The target is an in-plane stress of −2.4 GPa for ZrHfPb2O6 (Pmm2), with a tolerance of 0.5 GPa. We vary the biaxial strain in the (001) plane and compute each setting with PBEsol in VASP 6.6.1. Runs are possible only at -2, -1, +1 and +2 %, and the search therefore stays within this set.

At −2 %, the first calculation yields −4.5 GPa.

So far the value is too low. We know that more stretching needs more tensile stress. The next run therefore uses +1 % and returns 2.5 GPa.

The last two runs define a line that meets the target at roughly −1.1 %. We take the nearest setting, −1 %, and get −2.4 GPa.

This is close enough to the target of −2.4 GPa, and the protocol ends after three runs.